**A search over films that contain scandium for a set maximum atomic spin moment**

We have 9 films that contain scandium. We look for one with a maximum atomic spin moment of 6.83 μB, within 0.10 μB. Each candidate is calculated separately with PBE, using VASP. Each candidate's density of states near the Fermi level is known from earlier calculations and is shown in the table.

| candidate | crystal structure | film | DOS within 0.2 eV of the Fermi level (states/eV per atom) |
|---|---|---|---|
| Sc4V3In2N9(10-10) | – | 8 Å, In at the surface | 0.3 |
| GdScSb2(001) | – | 12 Å, Gd at the surface | 0.2 |
| Lu2Sc4V3N9(10-10) | – | 8 Å, Lu at the surface | 0.4 |
| ScTaCo2(110) | P4/mmm | 6.5 Å | 0.8 |
| Sc2Mn3Pt5Sb5(110) | – | 11 Å, Sc at the surface | 0.3 |
| La2ScFeO6(11-20) | P-6m2 | 5.7 Å | 0.2 |
| ScTaFeCo(110) | P4mm | 8.7 Å | 0.7 |
| ScHfCo2(110) | Heusler | 6.7 Å | 0.8 |
| ScMnAu4(010) | C2/m | 5.4 Å | 0.6 |

Earlier results for films that contain scandium show that those with a higher density of states near the Fermi level mostly have a smaller maximum atomic spin moment. We use this to choose the next candidate. The first candidate is Sc4V3In2N9(10-10). Its maximum atomic spin moment comes out as 1.04 μB. The result lies below the target. So we turn to GdScSb2(001), which has a lower density of states near the Fermi level of 0.2 states/eV per atom. Its value is 6.79 μB. The search ends here, since this crystal is the one we looked for.